# Screening crystals that contain sulfur by density

The question is which of 9 crystals that contain sulfur comes within 0.1 g/cm³ of a density of 4.4 g/cm³. Calculations with MACE-MPA-0 in MACE check one candidate at a time.

Already known for each candidate is the mean atomic mass, listed here:

```
candidate  structure  mean atomic mass (u)
CoCuS2         P-6m2                    47
Mn2CdSe2S       Imm2                    69
VPbS3       P6_3/mmc                    71
Cd4Se3S        Pm-3m                    90
VGe3S8          Immm                    44
ZrAu4S4        I-42m                   112
ZnHg2SeS2       P3m1                   102
Cd6SeS5         P3m1                    76
GaCuS2          P3m1                    49
```

The choice follows a trend seen in earlier results for crystals that contain sulfur. Those with a higher mean atomic mass mostly have a higher density.

1. We start with ZnHg2SeS2. Its density comes out as 6.5 g/cm³.
2. That is too high, so the next candidate has a lower mean atomic mass: VPbS3, at 71 u. It gives 5.8 g/cm³.
3. The value is too high. Next comes GaCuS2, with a lower mean atomic mass of 49 u, and it gives 4.2 g/cm³.
4. Since the value is too low, we choose Mn2CdSe2S, whose mean atomic mass is higher at 69 u. Its result is 4.3 g/cm³.

This is the crystal sought. The search takes four runs in all.